## Screening films with (110) faces by surface energy

Among 13 films with (110) faces, the aim is to find one with a surface energy of 0.88 J/m², within 0.08 J/m², by calculating the surface energy with PET-OMat-S+D3(BJ) in UPET for one candidate after another.

For each candidate, earlier calculations give the mean nearest-neighbour distance shown in the table.

```json
[
  {"candidate": "GaN(110)", "crystal structure": "zinc blende", "film": "8.0 Å", "mean nearest-neighbour distance (Å)": 1.9139},
  {"candidate": "InAs(110)", "crystal structure": "zinc blende", "film": "17.2 Å", "mean nearest-neighbour distance (Å)": 2.6408},
  {"candidate": "HgS(110)", "crystal structure": "zinc blende", "film": "6.2 Å", "mean nearest-neighbour distance (Å)": 2.5188},
  {"candidate": "ZrPtSi(110)", "crystal structure": "half-Heusler", "film": "6.5 Å", "mean nearest-neighbour distance (Å)": 2.5350},
  {"candidate": "ZnGeP2(110)", "crystal structure": "I-42d", "film": "7.8 Å", "mean nearest-neighbour distance (Å)": 2.3092},
  {"candidate": "TiO2(110)", "crystal structure": "I4_1/amd", "film": "6.7 Å", "mean nearest-neighbour distance (Å)": 1.8563},
  {"candidate": "ZnS(110)", "crystal structure": "zinc blende", "film": "9.5 Å", "mean nearest-neighbour distance (Å)": 2.2937},
  {"candidate": "CsCl(110)", "crystal structure": "rock salt", "film": "7.5 Å", "mean nearest-neighbour distance (Å)": 3.4432},
  {"candidate": "SiO2(110)", "crystal structure": "rutile", "film": "5.9 Å", "mean nearest-neighbour distance (Å)": 1.7042},
  {"candidate": "LiPN2(110)", "crystal structure": "I-42d", "film": "6.4 Å", "mean nearest-neighbour distance (Å)": 1.6922},
  {"candidate": "NaF(110)", "crystal structure": "rock salt", "film": "11.3 Å", "mean nearest-neighbour distance (Å)": 2.2789},
  {"candidate": "HgSe(110)", "crystal structure": "zinc blende", "film": "11.1 Å", "mean nearest-neighbour distance (Å)": 2.6419},
  {"candidate": "Ti2GaPt2Sb(110)", "crystal structure": "I-42d", "film": "4.3 Å", "mean nearest-neighbour distance (Å)": 2.5278}
]
```

Since earlier results for films with (110) faces show a larger mean nearest-neighbour distance mostly going with a lower surface energy, the candidates are chosen accordingly.

To begin with, ZnS(110) is calculated and yields 0.69 J/m². With the result below the target, GaN(110) is chosen for its smaller mean nearest-neighbour distance of 1.9139 Å. It gives 2.14 J/m². A straight line through the last two results puts the target at a mean nearest-neighbour distance of about 2.2439 Å. Of those left, NaF(110) comes nearest (2.2789 Å), and it gives 0.89 J/m². The crystal thus meets the target within the tolerance, and the search ended.